### Searching among crystals that contain bromine for a chosen maximum zone-centre phonon frequency without LO shift

The question here is which of 9 crystals that contain bromine has a maximum zone-centre phonon frequency without LO shift of 195.0 cm⁻¹, within 10.0 cm⁻¹. The maximum zone-centre phonon frequency without LO shift is calculated with PBE+D3(BJ) in Quantum ESPRESSO, one candidate at a time.

Earlier calculations give the bulk modulus for every candidate, as listed in the following table.

```
candidate         structure  bulk modulus (GPa)
Mg2IBr3                P3m1                19.4
RbCdBr3    cubic perovskite                28.1
SnPbBr6                  R3                11.7
CdSnBr6                  R3                13.2
CdGeBr6                  R3                14.3
Ca2H2BrCl              P4mm                36.6
BiBrO                P4/nmm                38.9
Pb2I3Br                P3m1                14.2
GaSBr                  Pmmn                26.9
```

In earlier results for crystals that contain bromine, the bulk modulus and the maximum zone-centre phonon frequency without LO shift mostly rise together, those with a higher bulk modulus having a higher maximum zone-centre phonon frequency without LO shift. We follow this trend in choosing.

We begin with Mg2IBr3, which gives 321.9 cm⁻¹.

Being above the target, this points to a lower bulk modulus, so we try CdGeBr6 at 14.3 GPa. It yields 221.2 cm⁻¹.

Joining the two most recent results by a straight line, the target should lie at a bulk modulus of roughly 13.0 GPa. We therefore try CdSnBr6 (13.2 GPa) and obtain 206.6 cm⁻¹.

The result is too high. Following the rule of thumb, we pick SnPbBr6, which has a lower bulk modulus of 11.7 GPa, and obtain 195.8 cm⁻¹.

This crystal is the one we were looking for, found after four runs.